# Search over pressure for a chosen density in Li2InSn (Heusler)

Aim: find the pressure at which Li2InSn (Heusler) has a density of 5.8 g/cm³, within 0.1 g/cm³. Calculations with LDA in SIESTA. Settings that can be run are limited to 0, 2, 4, 6 and 8 GPa.

First run at 0 GPa: 5.6 g/cm³. So far the value is too low. The next run uses 2 GPa, chosen because pressure raises the density. It gives 5.8 g/cm³. The target was 5.8 g/cm³, and this result is within tolerance. Done.